The goal is to find the biaxial strain in the (100) plane at which the volume per atom of Cs2CdSnI6 (P4/m) comes to 46.121 Å³, give or take 0.050 Å³. The tool for this is SevenNet-0, run in SevenNet. Runs were possible at a fixed set of values, namely -0.75, 0, +0.75 and +1.5 %.

At 0 %, the first calculation yields 46.486 Å³.

So far the value is too high. Physics tells us that stretching a crystal usually gives it more volume. That points the search toward -0.75 %. The run there gives 46.155 Å³. That counts as a match for 46.121 Å³. The search stops after two runs.